Calculations with PBE in VASP are used to find the pressure that brings the mean nearest-neighbour distance of Al3BN4 (P3m1) to 1.7648 Å, within 0.0007 Å. Calculations can be done at 0, 2, 4 and 6 GPa and at no other setting.

The search begins at 0 GPa, with a result of 1.7701 Å. It is known that pressure usually brings the atoms closer together. With the current value too high, the search continues at 2 GPa, which yields 1.7651 Å. This agrees with 1.7648 Å to within the tolerance, and the search is complete.